Searching crystals that contain palladium for a target volume per atom

The search covers 11 crystals that contain palladium, looking for a volume per atom of 13.8 Å³ with a tolerance of 0.1 Å³. Each candidate is calculated separately with MEAM in LAMMPS 22 Jul 2025.

The table gives the known mean atomic mass of every candidate.

| candidate | structure | mean atomic mass (u) |
|---|---|---|
| Ni5Pd3 | Pm | 76.59 |
| Fe3Pd | Cu3Au type | 68.49 |
| CuPd3 | Cmmm | 95.70 |
| Ni6Pd | Immm | 65.51 |
| V4Pd5 | I4/mmm | 81.76 |
| Ni4Pd | R-3m | 68.24 |
| Co7Pd3 | P3m1 | 73.18 |
| Ni3Pd | C2/m | 70.62 |
| CoPd | WC type | 82.68 |
| CoPd | P4/mmm | 82.68 |
| Cu5Pd | C2/m | 70.69 |

Among crystals that contain palladium, a higher mean atomic mass mostly goes with a larger volume per atom, according to earlier results. The search uses this trend to pick the next candidate.

Calculation starts with Cu5Pd, whose volume per atom comes out at 12.1 Å³.

The next candidate, CoPd (P4/mmm), has a higher mean atomic mass of 82.68 u, chosen because the last result was too low. Its result is 12.9 Å³.

A value that is too low calls for a higher mean atomic mass, so CuPd3, whose mean atomic mass is 95.70 u, is calculated next, giving 13.8 Å³.

With this result the crystal sought is found, and no further candidates are examined.